### Finding the strain along [010] under uniaxial stress at which Mg2SiGeO6 (Cc) reaches a given minimum direct gap

We wish to determine the strain along [010] under uniaxial stress for which Mg2SiGeO6 (Cc) has a minimum direct gap of 3.60 eV, allowing a tolerance of 0.01 eV. Each trial is a calculation with PBE, carried out in VASP. Runs may be carried out at 0, +1.2, +2.4 and +3.6 %, and at no other settings.

At +2.4 %, the initial run gives 3.53 eV.

This value is too low. One run alone cannot show which way to go, so we next calculate at +3.6 %, with the result 3.49 eV.

A linear estimate from the last two results places the target near +0.3 %. We therefore run at 0 %, the nearest setting available, and obtain 3.60 eV.

The result therefore meets the target within the tolerance. In total, three runs were needed.